## Finding a crystal with a chosen Debye temperature among crystals of space group P3m1

The task is to pick from 10 crystals of space group P3m1 the one whose Debye temperature comes within 10 K of 140 K. Calculations with SevenNet-l3i5 in SevenNet are run for one candidate at a time. The table below gives the mean atomic mass of each candidate, which is known in advance.

```
candidate    mean atomic mass (u)
Cd2SeS                       84.0
Mg4TeSeS2                    46.0
Hg2SeS                      128.1
Si3Ge3Sn2                    67.4
InAlN2                       42.5
ZnCdNiSn                     88.8
Zn2SeS                       60.4
Cd5HgSe3S3                   91.3
ScAlN2                       25.0
Mn2Cd2Te3Se                  99.6
```

Earlier results for crystals of space group P3m1 show that mean atomic mass and Debye temperature mostly move in opposite directions, so that a higher mean atomic mass tends to go with a smaller value of Debye temperature. We use this to guide the choice among the candidates.

First we calculate ZnCdNiSn and obtain a Debye temperature of 178 K. This is too high, so we turn to a crystal with a higher mean atomic mass: Mn2Cd2Te3Se, whose mean atomic mass is 99.6 u. It gives 145 K. The result meets the condition, so this is the crystal sought, found after two runs.